The aim is to find the biaxial strain in the (10-10) plane that gives V2GaC (P6_3/mmc) a mean nearest-neighbour distance of 2.1749 Å, within 0.0020 Å. This is worked out with a series of calculations using HSE06 in the unnamed code. The choice is limited to the settings that can actually be calculated, namely -2.4, -1.2, 0, +1.2 and +2.4 %.

To begin with, a run at 0 % gives 2.1664 Å.

With the current value too low, we can use a simple physical fact. Stretching a crystal usually moves its atoms apart. Following this, the search moves to +2.4 % and obtains 2.1746 Å.

At +2.4 % the value is 2.1746 Å, close enough to 2.1749 Å. The search took two runs.